The task is to find which of 12 crystals that contain sodium has a longitudinal speed of sound of 2.568 km/s, give or take 0.200 km/s. Each candidate is calculated in turn with PBE, using VASP.

Here is the mean nearest-neighbour distance for each candidate, as found in earlier calculations.

```
candidate	structure	mean nearest-neighbour distance (Å)
Cs2Na2TeS	P2_1/m	3.176
Na3LiBr2Cl2	Cmm2	2.577
KNa3Cl4	Pm-3m	2.955
NaSrIn3P4	P-43m	2.682
Na3SbSe4	I-43m	2.739
Na4Br3F	Pm-3m	2.913
NaBSe2	Amm2	2.196
NaBr	NiAs type	3.046
KNa3F4	Pm-3m	2.476
NaLiS	half-Heusler	2.688
KNaNbSbO6	F-43m	2.158
NaSbO3	cubic perovskite	2.145
```

For crystals that contain sodium, earlier results suggest a useful rule: where the mean nearest-neighbour distance is larger, the longitudinal speed of sound is mostly lower. This helps decide which candidate to try.

We start with NaSbO3. Its longitudinal speed of sound is 7.410 km/s. To bring the value down toward the target, we take Cs2Na2TeS, with a larger mean nearest-neighbour distance of 3.176 Å. Its result is 2.747 km/s. This is close enough to the target of 2.568 km/s, so this crystal is the one the search was looking for, found after two runs.